# Screening crystals of three elements for a target band gap

Which of these 10 crystals of three elements has a band gap of 1.8 eV, within 0.1 eV? We calculate the band gap one candidate at a time, using revTPSS in VASP 6.6.1. Geometry relaxation was done with a different method, r2SCAN, before these calculations.

For every candidate, the mean atomic mass is known in advance. It is given below.

```
candidate         structure  mean atomic mass (u)
BaTiO3     cubic perovskite                    47
LiSi2N3              Cmc2_1                    18
TaNbN2                 P3m1                    75
Mg2Cd3Te5               R3m                   102
Zn5Se2S3              I-4m2                    58
HfRuSi                P-62m                   103
Mg3Zn2O5               Immm                    28
TiGeO4              P-42_1m                    31
Ta5WN6                 Pmm2                    98
Co2NiPt                Pmmm                    93
```

The choice follows a trend seen in earlier results. For crystals of three elements, those with a higher mean atomic mass mostly have a smaller band gap.

1. Run 1 is HfRuSi. The band gap comes out at 0.0 eV.
2. Below target. Next candidate: Zn5Se2S3, whose mean atomic mass is lower at 58 u. Result: 1.8 eV.

This is the crystal in question, and the search is done.